We want a density of 9.1 g/cm³ for TiC (rock salt), within 0.4 g/cm³. The setting to change is the share of Ti replaced by Hf. All runs are PBEsol calculations in VASP. The choice is limited to 0, 25, 50, 75 and 100 %. A run at a setting in between is not possible.

We start at 75 %. The result is 11.2 g/cm³. The value is too high. We do not yet know the direction, so a second run is made at 50 %. The result is 9.3 g/cm³. That is within the tolerance, so the search stops here.